This search targets a volume per atom of 10.81 Å³ (within 0.03 Å³) for CoNiSi2 (P2_1), varying the biaxial strain in the (010) plane. All runs use r2SCAN in VASP. Runs can be performed at 0, +1.2, +2.4 and +3.6 %, but not at any intermediate setting.

We start at 0 %, which gives 10.76 Å³. Given that stretching a crystal usually gives it more volume, we step from a result that is too low to +1.2 %. There we find 10.91 Å³. We close the search with 0 % as the best setting, at 10.76 Å³, though it is outside the tolerance. The target of 10.81 Å³ lies between the results for the neighbours 0 % and +1.2 %, and a straight line between them meets it at about +0.4 %.